## Searching among crystals that contain aluminium for a given formation energy

The target is a formation energy of −2.374 eV/atom, within 0.090 eV/atom, among 10 crystals that contain aluminium. Each candidate is calculated separately with PBEsol in VASP 6.6.1. The mean nearest-neighbour distance of the candidates, taken from earlier calculations, is listed below.

```
candidate    structure  mean nearest-neighbour distance (Å)
AlMo              P2/m                                2.645
Al4NiOs3         Im-3m                                2.573
Al2Cl3F3          Fmmm                                2.004
Y5AlN6           P-6m2                                2.204
Ti2AlCo         P4/mmm                                2.664
AlAs       zinc blende                                2.460
AlW2C         P6_3/mmc                                2.280
Sc2AlInN4         Cmmm                                2.165
Al3In2Sb5         Imm2                                2.695
ZrAl2PbO6         Imm2                                1.966
```

Among crystals that contain aluminium, a larger mean nearest-neighbour distance mostly goes with a higher formation energy, according to earlier results. The search uses this.

The first result, for Ti2AlCo, is −0.309 eV/atom. The value is too high, so Sc2AlInN4 is tried next for its smaller mean nearest-neighbour distance of 2.165 Å. It gives −1.244 eV/atom. This is above the target. A candidate with a smaller mean nearest-neighbour distance should help, and ZrAl2PbO6 has one, at 1.966 Å. Its result is −2.714 eV/atom. A linear estimate from the last two results points to a mean nearest-neighbour distance of about 2.012 Å. The nearest remaining candidate is Al2Cl3F3, at 2.004 Å, which gives −2.358 eV/atom. This is the crystal that was looked for, and the search ends.